To identify a crystal with a change in volume per atom of -1.49 % (tolerance 0.20 %) among 15 point defects in crystals that contain platinum, rVV10 calculations were run in the unnamed plane-wave code for one candidate at a time. For each candidate, the distance to the site's neighbours was already available from earlier calculations and is listed here.

| candidate | crystal structure | defect | mean distance to neighbours (Å) |
|---|---|---|---|
| PtSe2 | CdI2 type | 16.7% Mg | 2.702 |
| ZrPtTeS3 | P3m1 | Fe-doped, cell of 24 atoms | 2.478 |
| Pt5Se8S2 | Cm | V-doped, cell of 30 atoms | 2.545 |
| PtMoTe4 | P-6m2 | Sc-doped, cell of 24 atoms | 2.888 |
| Pt3SnSe4S4 | P2/m | 25% Cl | 2.721 |
| PtSnSe4 | P-3m1 | Sb-doped, cell of 24 atoms | 2.837 |
| TaPt3Se4S4 | P3m1 | Te-doped, cell of 36 atoms | 2.903 |
| VPt3S8 | P-3m1 | Fe-doped, cell of 36 atoms | 2.320 |
| TiPt2SnSe8 | P3m1 | Ga-doped, cell of 48 atoms | 2.656 |
| Pt2Sn3S10 | C2/m | Br-doped, cell of 45 atoms | 2.901 |
| Pt3Se2S4 | P-3m1 | 8.33% Bi | 2.772 |
| PtSnS4 | P-3m1 | Sb-doped, cell of 24 atoms | 2.645 |
| HfPtSn2S8 | P3m1 | Br-doped, cell of 36 atoms | 2.915 |
| Zr3PtTe4S4 | Pm | As-doped, cell of 24 atoms | 2.685 |
| TiNb2PtS8 | P3m1 | Hf-doped, cell of 48 atoms | 2.550 |

The choice was guided by earlier results for point defects in crystals that contain platinum, in which a larger distance to the site's neighbours mostly went with a larger change in volume per atom. The initial candidate, Sb-doped PtSnSe4, gave a change in volume per atom of 0.22 %. The value was above the target. A crystal with a smaller distance to the site's neighbours, Sb-doped PtSnS4 at 2.645 Å, was calculated next and yielded 2.51 %. Contrary to the expected trend, Sb-doped PtSnS4 gave a value further from the target, which showed that the distance to the site's neighbours was not the sole factor. The search was continued. As the last result was too high, the search moved to a smaller distance to the site's neighbours and took Fe-doped VPt3S8 (2.320 Å), giving -1.84 %. The next candidate, Fe-doped ZrPtTeS3, was chosen for its larger distance to the site's neighbours of 2.478 Å, because the previous value was too low. It gave -1.62 %. This crystal was therefore the one sought, and the search ended.